In this protocol the maximum atomic spin moment of 11 crystals that contain palladium is calculated one crystal after the other with PBE in FLEUR until one of them reaches 2.1 μB within 0.1 μB.

For each candidate, the density of states near the Fermi level is already known from previous calculations, as the table shows.

| candidate | structure | DOS within 0.2 eV of the Fermi level (states/eV per atom) |
|---|---|---|
| CoPdRu2Si2 | P-6m2 | 1.065 |
| MnFePd2 | Pmmm | 0.814 |
| CoNiPd2 | Cm | 1.223 |
| MnCoPd | I4mm | 1.132 |
| Co3Pd2Pt2 | I4/mmm | 1.155 |
| FeCoNiPd | Pmmm | 0.717 |
| FePd | CsCl type | 1.400 |
| NiPd | P4/nmm | 1.367 |
| MnPdAs | P-62m | 0.443 |
| CoPd | WC type | 1.062 |
| Ni3Pd | Pmmm | 1.681 |

Since earlier results for crystals that contain palladium show a smaller maximum atomic spin moment mostly accompanying a higher density of states near the Fermi level, this relation serves as a guide in the search.

1. The calculation for NiPd, the first candidate, yields 0.8 μB.
2. Because the last result is too low, we move to CoPd, whose density of states near the Fermi level of 1.062 states/eV per atom is lower. The calculation yields 2.0 μB.

This crystal thus meets the target within the tolerance, which concludes the search after two runs.